Search over biaxial strain in its plane for a target mean nearest-neighbour distance in NbWTe4 (single layer)

This search looks for the biaxial strain in its plane at which NbWTe4 (single layer) has a mean nearest-neighbour distance of 2.7587 Å, within 0.0006 Å. Each run uses CHGNet 0.3.0 in the chgnet package. Runs are available only at -1, 0, +1 and +2 %.

The first setting is 0 %. It gives 2.7513 Å. The value is below the target. The direction is not yet known. A second run at +2 % gives 2.7456 Å. The direction was wrong. At -1 %, on the other side, the result is 2.7585 Å. This value lies close enough to the target of 2.7587 Å. The search is complete.